Searching crystals that contain aluminium for a given effective hole mass

Goal: an effective hole mass of 2.0 mₑ, with a tolerance of 0.1 mₑ. Candidates: 15 crystals that contain aluminium. Method: PBE in VASP 6.6.1, one crystal per run. For each candidate, earlier calculations have already given the band gap:

| candidate | band gap (eV) |
|---|---|
| Al5InSb5As (Cm) | 0.504 |
| Al3As2P (I-4m2) | 1.485 |
| Al2GaIn2As4P (Cm) | 0.518 |
| Al12SbAsP10 (Amm2) | 0.912 |
| Al2Ga2InAs5 (Imm2) | 0.420 |
| Al2O3 (R-3) | 5.649 |
| YScAlN3 (Pmmm) | 0.552 |
| YAl3N4 (Cmmm) | 1.754 |
| Al2Ga3In3P8 (C2) | 1.351 |
| AlGa3In2P6 (Pm) | 1.053 |
| Al3InSb2P2 (Cm) | 0.821 |
| YScAlN3 (Pm) | 0.666 |
| Na2Al3AgO6 (C2/m) | 2.034 |
| SrTiAl2O6 (R32) | 1.854 |
| MgAlInS4 (Imma) | 1.676 |

Earlier results for crystals that contain aluminium show that a larger band gap mostly goes with a larger effective hole mass. This guides the choice.

The first candidate is YScAlN3 (Pm). Its effective hole mass comes out as 0.8 mₑ.

The last result is below the target, so the search moves to a larger band gap. Na2Al3AgO6, with 2.034 eV, gives 1.1 mₑ.

Below target, so Al2O3 is chosen for its larger band gap of 5.649 eV. It yields 2.0 mₑ.

Done in three runs: this crystal is the one that was looked for.